Runs with LDA in SIESTA 5.4.2 are used to locate the pressure at which the volume per atom of AlGa2InSb4 (Cm) equals 27.69 Å³, within 0.10 Å³. Only the following settings are open for runs: 0, 1.5, 3, 4.5 and 6 GPa.

First run at 0 GPa: 29.74 Å³. Value too high at this point. Because pressure lowers the volume per atom, the correction points toward 1.5 GPa. Run at 1.5 GPa: 28.93 Å³. Straight-line estimate: 3.8 GPa. Next run at the nearest available setting, 4.5 GPa. Result 27.64 Å³. That meets the target 27.69 Å³ within tolerance. Search stopped after three runs.